A crystal with the target formation energy among crystals of space group Pmma

I looked for a crystal among 11 crystals of space group Pmma with a formation energy of −0.610 eV/atom, within 0.100 eV/atom, calculating the formation energy for one candidate at a time with r2SCAN in VASP. The table below gives the mean nearest-neighbour distance of every candidate, taken from earlier calculations.

```
candidate  mean nearest-neighbour distance (Å)
LaYAl2O6                                  1.98
LaHfNO2                                   2.15
SiGe                                      2.39
Sr2SO                                     2.72
TiIr                                      2.66
PtW                                       2.74
IrW                                       2.73
YHfNO2                                    2.09
HfNi2Si                                   2.43
NaLaZr2O6                                 2.16
NbIr                                      2.76
```

I picked the next candidate using a trend seen in earlier results for crystals of space group Pmma, where those with a larger mean nearest-neighbour distance mostly also have a higher formation energy.

The first candidate is YHfNO2, whose formation energy comes out as −2.888 eV/atom. Since the result falls short of the target, the next candidate has a larger mean nearest-neighbour distance. I took TiIr (2.66 Å) and obtained −0.936 eV/atom. A straight line through the last two results puts the target at a mean nearest-neighbour distance of about 2.76 Å. Of the remaining candidates, NbIr comes nearest (2.76 Å), and it gives −0.576 eV/atom. This crystal is therefore the one I was looking for.